Which of 11 crystals of space group P4/mmm has an effective electron mass of 0.24 mₑ, within 0.02 mₑ? The effective electron mass is calculated with PBEsol in GPAW, one candidate at a time.

Earlier calculations give the following values of minimum direct gap for the candidates.

| candidate | minimum direct gap (eV) |
|---|---|
| CaHfSO2 | 2.69 |
| Rb4HCl3 | 3.45 |
| SrZrAl2O6 | 2.30 |
| BaZr2PbO6 | 3.43 |
| CsKF2 | 5.17 |
| Mg2ZrTiO6 | 0.98 |
| CsPbBrCl2 | 1.45 |
| NaTlI2 | 2.31 |
| RbAg3IBrCl2 | 2.02 |
| LiTlI2 | 1.85 |
| K4HF3 | 4.18 |

Among crystals of space group P4/mmm, earlier results show a common trend: the larger the minimum direct gap, the larger the effective electron mass, in most cases. This trend directs the search. First, K4HF3 is calculated, with an effective electron mass of 0.63 mₑ. The value is too high. Moving to a smaller minimum direct gap, we calculate RbAg3IBrCl2, whose minimum direct gap is 2.02 eV, and obtain 0.23 mₑ. This crystal is the one sought, and the search ends.